I want to find the pressure at which the mean nearest-neighbour distance of TaNb2CN2 (C2/m) reaches 2.195 Å, within 0.001 Å, using MACE-MPA-0 calculations in MACE. For this, I am restricted to runs at 0, 4, 8 and 12 GPa.

The first run, at 0 GPa, gives 2.205 Å. Result is too high. From physics, pressure usually brings the atoms closer together. Next I ran 8 GPa, and it gave 2.192 Å. The target lies between the results at 0 GPa and 8 GPa, so I tried 4 GPa, which lies between them. It gives 2.199 Å. End of search, no setting found. The results for the neighbouring settings 4 GPa and 8 GPa bracket 2.195 Å, yet both miss the tolerance. Best is 8 GPa, giving 2.192 Å. By linear interpolation the target would sit near 6.3 GPa.